### Going through films with (11-20) faces to match a surface energy

Which of 9 films with (11-20) faces has a surface energy of 0.7 J/m², within 0.1 J/m²? To find out, we run PBEsol+D3 calculations in SIESTA, one candidate per run.

From earlier calculations we already know the mean nearest-neighbour distance of each candidate:

```
candidate	crystal structure	film	mean nearest-neighbour distance (Å)
Zn3Te2Se(11-20)	P3m1	8.5 Å	2.5197
MgGeN2(11-20)	P3m1	8.0 Å	1.8715
CdS(11-20)	wurtzite	8.3 Å	2.4710
MgZnSe2(11-20)	R3m	4.1 Å	2.4306
CdO(11-20)	wurtzite	5.4 Å	2.1413
InN(11-20)	wurtzite	9.0 Å	2.1310
GaInSb2(11-20)	P3m1	4.5 Å	2.6680
CdTe(11-20)	wurtzite	6.9 Å	2.7697
LaAuO2(11-20)	R-3m	3.9 Å	2.0505
```

So for films with (11-20) faces, earlier results say the mean nearest-neighbour distance and the surface energy mostly move in opposite directions. A larger mean nearest-neighbour distance tends to mean a lower surface energy, and we pick on that basis. Starting with MgGeN2(11-20), we get a surface energy of 1.6 J/m². The result exceeds the target, and the search turns to a larger mean nearest-neighbour distance. The choice is MgZnSe2(11-20), at 2.4306 Å, which yields 0.6 J/m². Here we have it: this crystal is the one we wanted.